**Finding the biaxial strain in the (0001) plane that gives Mg2ZnO3 (P3m1) a chosen volume per atom**

We want to find the biaxial strain in the (0001) plane at which Mg2ZnO3 (P3m1) has a volume per atom of 11.69 Å³, within 0.01 Å³. To find it, we use calculations with PBEsol, carried out in VASP. Calculations are available only at the following settings: -2.4, -1.6, -0.8 and 0 %.

Our starting point is 0 %, which gives 11.86 Å³. The value so far is too high. Since stretching a crystal usually gives it more volume, the next setting should lie on the side this indicates, so we try −0.8 %. It gives 11.78 Å³. Taking the last two runs and joining them with a straight line, we expect the target at roughly −1.70 %. The closest available setting, −1.6 %, gives 11.69 Å³. This is within the tolerance of the target, so the search ends here.